The aim is to find, among 12 crystals of three elements, a crystal with a minimum direct gap of 1.3 eV within 0.2 eV. Candidates are calculated one after another with G0W0@PBEsol in VASP. The structures used here come from an earlier relaxation with r2SCAN. The table below lists the mean atomic mass of each candidate, which is already known.

| candidate | mean atomic mass (u) |
|---|---|
| ZrSiO4 (Cmmm) | 30.6 |
| K2SnCl6 (Fm-3m) | 45.5 |
| ZrRuTe (half-Heusler) | 106.6 |
| BaTiO3 (cubic perovskite) | 46.6 |
| Na3ScF6 (Fm-3m) | 22.8 |
| InBN2 (P-4m2) | 38.4 |
| Y2Ti2O7 (C2/m) | 35.0 |
| LiTaO3 (R3c) | 47.2 |
| Zn4Se3S (P3m1) | 66.3 |
| GaAlAs2 (P3m1) | 61.6 |
| AlInP2 (Pmn2_1) | 50.9 |
| SrTiO3 (cubic perovskite) | 36.7 |

The choice here is guided by earlier results for crystals of three elements: a higher mean atomic mass mostly comes with a smaller minimum direct gap.

The first candidate is Na3ScF6, and its minimum direct gap comes out as 9.5 eV.

Since the value is too high, we turn to Zn4Se3S, with a higher mean atomic mass of 66.3 u. The result is 2.3 eV.

The result lies above the target. The next candidate therefore has a higher mean atomic mass: ZrRuTe, at 106.6 u, which gives 1.4 eV.

This is the crystal that was sought, and no further candidates need to be checked.